We search 13 crystals that contain nitrogen for one with a volume per atom of 13.204 Å³ (to within 0.300 Å³), calculating candidates one by one with r2SCAN in the unnamed plane-wave code. The mean atomic mass is already known for each candidate and is listed below.

| candidate | mean atomic mass (u) |
|---|---|
| Ga2PN (P-4m2) | 46.11 |
| Ga4Sb3N (P3m1) | 82.27 |
| H4CN2O (P-42_1m) | 7.51 |
| GaN (P1) | 41.87 |
| Al4SbN3 (Pm) | 33.96 |
| TaN (P-6m2) | 97.48 |
| Ga3AlN4 (Pm) | 36.52 |
| B3AsN2 (Imm2) | 22.56 |
| AlN (Cm) | 20.49 |
| BH12C3N (R3m) | 4.29 |
| LuAlN2 (R-3m) | 57.49 |
| SrTaN2 (P6_3/mmc) | 74.15 |
| LuYN2 (P4/mmm) | 72.97 |

We are guided by a trend from earlier results for crystals that contain nitrogen: a higher mean atomic mass mostly comes with a larger volume per atom. The first candidate is Ga4Sb3N, with a volume per atom of 24.414 Å³. The value is above the target. The next candidate should have a lower mean atomic mass. H4CN2O has 7.51 u, and it gives 9.079 Å³. A linear estimate from the last two points suggests a mean atomic mass near 27.62 u. Of those left, B3AsN2, at 22.56 u, comes closest and yields 8.213 Å³. The result for B3AsN2 moved away from the target, against the rule of thumb, so the mean atomic mass is not all that counts. We continue the search. Since the value falls short, we try LuAlN2, whose mean atomic mass is higher at 57.49 u. It gives 10.806 Å³. Since the value falls short, we try SrTaN2, whose mean atomic mass is higher at 74.15 u. It gives 13.142 Å³. The search ends here, since this crystal is the one that matches 13.204 Å³.